**Search among crystals that contain tellurium for a set minimum direct gap**

This memo tracks a search over 12 crystals that contain tellurium. Target minimum direct gap: 0.960 eV, within 0.030 eV. Runs use PBE+D3(BJ) in GPAW, one crystal at a time.

From earlier calculations, the formation energy of every candidate is known. It is listed below.

\begin{tabular}{lrr}
\hline
candidate & structure & formation energy (eV/atom) \\
\hline
WTeSe & P6\_3mc & -0.301 \\
Ga6TeSe3S2 & P321 & -0.571 \\
W4TeSe7 & Cm & -0.494 \\
ScSbTeSe2 & P2/m & -0.836 \\
BaLiTeF & P4/nmm & -2.357 \\
Sc3SbTe3Se3 & Pm & -1.091 \\
In6Te3Se2S & Cm & -0.380 \\
WMoTe2SeS & Pmn2\_1 & -0.473 \\
Mo4Te3S5 & Pm & -0.693 \\
W2TeSe3 & Pmc2\_1 & -0.429 \\
MoSnTeO8 & P3m1 & -1.370 \\
Ga3InTe4 & P3m1 & -0.293 \\
\hline
\end{tabular}

Earlier results for crystals that contain tellurium show that a higher formation energy mostly goes with a smaller minimum direct gap. This guides the choice. We start with WMoTe2SeS. Result: 0.735 eV. The value falls short. A crystal with a lower formation energy should help. ScSbTeSe2, at −0.836 eV/atom, gives 0.944 eV. The target was 0.960 eV. This crystal meets it, so the search stops.